Which of the crystals that contain selenium has the wanted minimum direct gap

Question: which of 10 crystals that contain selenium has a minimum direct gap of 0.621 eV, within 0.080 eV? The minimum direct gap is calculated with AM05 in ABINIT, one candidate at a time. The crystal structures were relaxed beforehand with r2SCAN.

Each candidate's mean atomic mass, known in advance, is given below.

<table>
<tr><th>candidate</th><th>structure</th><th>mean atomic mass (u)</th></tr>
<tr><td>Ge3Te2Se</td><td>P-3m1</td><td>92.01</td></tr>
<tr><td>Zn2BeSeS2</td><td>I-4m2</td><td>47.14</td></tr>
<tr><td>Zn7SeS6</td><td>Imm2</td><td>52.07</td></tr>
<tr><td>Cs2PbSe3</td><td>C2/m</td><td>118.32</td></tr>
<tr><td>GaAgSe2</td><td>I-42d</td><td>83.88</td></tr>
<tr><td>Cs2SnSe3</td><td>C2/m</td><td>103.57</td></tr>
<tr><td>Pb3Te2Se</td><td>P-3m1</td><td>159.30</td></tr>
<tr><td>Be2SeS</td><td>I-42d</td><td>32.26</td></tr>
<tr><td>Zn2CdSeS2</td><td>I-4m2</td><td>64.38</td></tr>
<tr><td>MgZn2SeS2</td><td>I-4m2</td><td>49.69</td></tr>
</table>

Since earlier results for crystals that contain selenium mostly pair a higher mean atomic mass with a smaller minimum direct gap, the search is guided by the mean atomic mass.

1. The first candidate is MgZn2SeS2. Its minimum direct gap comes out as 2.010 eV.
2. To lower the result, the next crystal has a higher mean atomic mass: Cs2PbSe3, 118.32 u, giving 1.060 eV.
3. A linear estimate puts the target at a mean atomic mass of about 150.03 u. Pb3Te2Se, at 159.30 u, is the nearest remaining candidate and gives 0.638 eV.

This crystal meets the target 0.621 eV, and the search ends.